### Which of the crystals of space group P6_3/mmc has the wanted longitudinal speed of sound?

This search goes through 9 crystals of space group P6_3/mmc, calculating one longitudinal speed of sound at a time with SevenNet-l3i5 in SevenNet, until one comes within 0.100 km/s of 6.777 km/s. The table below collects the mean nearest-neighbour distance of the candidates, taken from earlier calculations.

| candidate | mean nearest-neighbour distance (Å) |
|---|---|
| Nb2Al3C4 | 2.064 |
| CoPdSi | 2.436 |
| Ti3AlN2 | 2.212 |
| Fe2Re | 2.433 |
| Ti3GaN2 | 2.204 |
| Ti3InN2 | 2.245 |
| SrLiAl | 3.124 |
| ScZn2InO5 | 2.023 |
| V2SnC | 2.267 |

We can narrow the search with a trend seen in earlier results for crystals of space group P6_3/mmc: those with a larger mean nearest-neighbour distance mostly have a lower longitudinal speed of sound.

1. First, we calculate Ti3AlN2. The result is 8.409 km/s.
2. Too high. The next choice is CoPdSi, with a larger mean nearest-neighbour distance of 2.436 Å, and it yields 5.731 km/s.
3. The linear estimate from the last two results is a mean nearest-neighbour distance of about 2.349 Å. The closest remaining candidate is V2SnC, with 2.267 Å, and it yields 5.590 km/s.
4. For V2SnC, the value moved away from the target, contrary to the rule of thumb. This shows that the mean nearest-neighbour distance does not decide everything, and we continue. Since the result is below the target, we look for a smaller mean nearest-neighbour distance. Ti3InN2, at 2.245 Å, gives 6.779 km/s.

Since this is close enough to 6.777 km/s, we have found the crystal and stop here after four runs.